# Protocol: finding a chosen mean nearest-neighbour distance within a set of crystals of space group Pm

The task is to find, among 12 crystals of space group Pm, one with a mean nearest-neighbour distance of 2.2834 Å ± 0.0300 Å. Candidates are calculated one after another with vdW-DF-C09 in SIESTA.

Known values of the mean atomic mass for the candidates are as follows.

```
candidate,mean atomic mass (u)
Ta3VO10,54
NiPd3Pt2Si3,95
Co2NiPtSi4,60
GaIn3SbAs3,95
FeMoBiP,98
InAg7AuSn,119
HfGe5N8,47
LuVS6,52
TaNb2SbO10,46
HfTi2WO8,49
SiGe3Sn2N8,43
NiPd3Ru2Si3,74
```

In earlier results for crystals of space group Pm, those with a higher mean atomic mass mostly also had a larger mean nearest-neighbour distance. This trend is used to decide which candidate to try next.

The first candidate is InAg7AuSn, with a mean nearest-neighbour distance of 2.8483 Å. Since the value is too high, the next crystal should have a lower mean atomic mass. The choice is NiPd3Ru2Si3, at 74 u, and it yields 2.3628 Å. From the last two points, a straight line suggests a mean atomic mass of about 67 u. Among those left, Co2NiPtSi4 is closest at 60 u. Its result is 2.2967 Å. This crystal is the one that was looked for, so the search ends here.